Setting the strain normal to the plane of La2YAl3O9 (Cmmm) by adjusting the biaxial strain in the (001) plane

The task is to find the biaxial strain in the (001) plane at which La2YAl3O9 (Cmmm) has a strain normal to the plane of 1.27 %, to within 0.10 %. The strain normal to the plane is calculated with MACE-MPA-0 in MACE 0.3.16. We are restricted to runs at -1.6, -0.8, +0.8 and +1.6 %.

At +0.8 %, the first calculation gives -0.59 %. It is known that a crystal that is stretched in a plane usually gets thinner across it. Since the value so far is too low, this points the search toward -0.8 %, and that setting gives 0.61 %. A straight line through the last two runs reaches the target at about -1.68 %. The nearest available setting is -1.6 %, which gives 1.25 %. That result is close enough to 1.27 %, and the search stops after three runs.